For Zr2CN (R-3m), the biaxial strain in the (0001) plane is sought at which the in-plane stress equals −4.64 GPa to within 0.50 GPa. The runs are done with PET-MAD-S 1.6 in UPET. The available settings are limited to -1, -0.5, +0.5 and +1 %.

The first run, at +0.5 %, gives 2.23 GPa.

So far the value was too high. The next setting, −0.5 %, lies on the side indicated by the fact that more stretching needs more tensile stress. Its result was −2.32 GPa.

A linear estimate from the last two results puts the target near −1.01 %. The closest setting is −1 %, which gives −4.72 GPa.

This meets the target of −4.64 GPa within the tolerance, and the search stops after three runs.